# Which of the crystals that contain nickel has the bulk modulus we want

Here's the question. We have 10 crystals that contain nickel. Which one has a bulk modulus of 207 GPa, within 5 GPa? We calculate the bulk modulus with PET-OMat-S in UPET 0.3.1, one candidate at a time.

Here is what earlier calculations give for the volume per atom of each candidate.

| candidate | volume per atom (Å³) |
|---|---|
| Al6Ni2PtRh3 (P4mm) | 13.25 |
| Hf2Ni8AsP3 (Amm2) | 12.43 |
| Zn3GaNi3As (Amm2) | 13.24 |
| La2NiSiO6 (P4/mmm) | 11.27 |
| CoNiB2 (P2_1/m) | 7.91 |
| Co2Ni4P3 (Amm2) | 10.88 |
| Mn7FeNi8 (Fmmm) | 12.27 |
| NiCuAu2Sn2 (Immm) | 18.23 |
| Al8Ni5Cu2Ru (Cmmm) | 12.50 |
| K2NiAs2 (Cmcm) | 27.23 |

We look at earlier results for crystals that contain nickel. Those with a larger volume per atom mostly show a lower bulk modulus. So we choose with that in mind.

We start with K2NiAs2. Its bulk modulus comes out at 20 GPa. That's below the target. We go for a smaller volume per atom: Al8Ni5Cu2Ru, with 12.50 Å³. Result: 153 GPa. Too low. So next we want a smaller volume per atom. That's CoNiB2, at 7.91 Å³. It gives 274 GPa. A linear estimate from the last two results says: volume per atom near 10.45 Å³. The nearest candidate left is Co2Ni4P3, with 10.88 Å³. Result: 209 GPa. That is close enough to 207 GPa. We are done after four runs.